**A target minimum direct gap among crystals that contain magnesium**

Task: find, among 11 crystals that contain magnesium, a crystal whose minimum direct gap is 4.9 eV (tolerance 0.1 eV). Method: HSE06@PBE, program: GPAW, one candidate per run. Before these calculations, the structures were relaxed with PBE. The mean atomic mass is already known for each candidate and is listed below.

```
candidate    structure  mean atomic mass (u)
MgZn2HgSe4        Pmm2                  83.9
MgPbS2            P3m1                  73.9
Mg2Cd2HgSe5       P3m1                  86.9
Mg2HgS3         P6_3mc                  57.6
Mg2CdO3          I-4m2                  34.8
MgZrO3          I4/mcm                  32.7
MgO           P6_3/mmc                  20.2
Mg3PbTe2Se2         Pm                  86.7
Mg3HgSeS3         P3m1                  56.1
Mg2Zn3Hg3S8       P3m1                  68.9
MgCdTe2            R3m                  98.0
```

For crystals that contain magnesium, earlier results indicate that the minimum direct gap is mostly smaller where the mean atomic mass is higher. The choice of candidates follows this trend. The first candidate is Mg2HgS3. Its minimum direct gap comes out at 2.0 eV. To raise the result, MgO is taken next, with a lower mean atomic mass of 20.2 u. It gives 4.9 eV. This crystal meets the target 4.9 eV within the tolerance, so it is the one sought. The search ends after two runs.